Calculations with PBEsol in VASP were used to find the pressure giving ZrGeO4 (I4_1/a) a lattice parameter c of 10.4425 Å, within 0.0100 Å. The set of settings was fixed in advance at 0, 5, 10 and 15 GPa, so runs could be made at these values only.

The search began at 0 GPa, which gave 10.5350 Å. The next setting, 10 GPa, was chosen on the side indicated by the fact that pressure usually shortens the lattice parameters, as the value so far was too high. It gave 10.3496 Å.

A straight line through the last two runs reached the target at about 5.0 GPa. The nearest setting available, 5 GPa, gave 10.4363 Å. The value lay within the tolerance, which ended the search.